Our aim is a density of states near the Fermi level of 0.65 states/eV per atom for ZrTiSi4 (Amm2), within 0.02 states/eV per atom, by choosing the thickness of a film with (010) faces. We find the right setting through PBEsol calculations done with VASP. The settings open to us are limited to 3.6, 5.4, 7.2 and 9 Å, so only these can be considered.

Our starting point is 9 Å. There the result is 0.50 states/eV per atom. Since the first run sat at an extreme setting and gave too low a value, only one direction is left to search. The next run used 5.4 Å. It gave 0.79 states/eV per atom. With the target between the results at 5.4 Å and 9 Å, the next setting is 7.2 Å, which lies between them. There the value is 0.65 states/eV per atom. This value is close enough to the target, so the search is finished.